The longitudinal speed of sound across crystals of space group Imm2: looking for a given value

Which of 16 crystals of space group Imm2 has a longitudinal speed of sound of 6.277 km/s, within 0.100 km/s? To find out, I calculated the longitudinal speed of sound for one candidate at a time. I used SevenNet-l3i5 in SevenNet 0.13.0.

The table below lists the volume per atom of each candidate. These values come from earlier calculations.

```
candidate    volume per atom (Å³)
NiRu5Si3Ge3                  13.2
Ca3Al2GaSb                   27.1
ZrHf3TiN5                    11.5
AlB2Sb3                      21.9
ZrHfTiN3                     11.3
TaNbP2                       16.1
AlIn2SbAs2                   29.8
TaNbAsP                      17.0
Al5Sb2As2P                   25.6
TiCoRuSi6                    14.6
SiGe                         22.0
In3As2P                      28.6
Ta2W2Si7Ge                   14.4
Hg5TeSe2S2                   30.3
CoNiCu                       10.9
Ga4InAs5                     24.9
```

We use a trend to guide the search. For crystals of space group Imm2, earlier results link a larger volume per atom to a lower longitudinal speed of sound in most cases. For the first run, I chose Al5Sb2As2P. Its calculated longitudinal speed of sound is 5.149 km/s. The last result is below the target. So I looked for a smaller volume per atom. TaNbAsP has a volume per atom of 17.0 Å³ and gives 5.795 km/s. The value lies below the target. A crystal with a smaller volume per atom is therefore next. This is Ta2W2Si7Ge, at 14.4 Å³. The result is 5.805 km/s. Since the value is too low, the search moves to a smaller volume per atom. The next candidate is ZrHf3TiN5, with 11.5 Å³. It gives 6.234 km/s. This crystal meets the target. No further candidates need to be checked.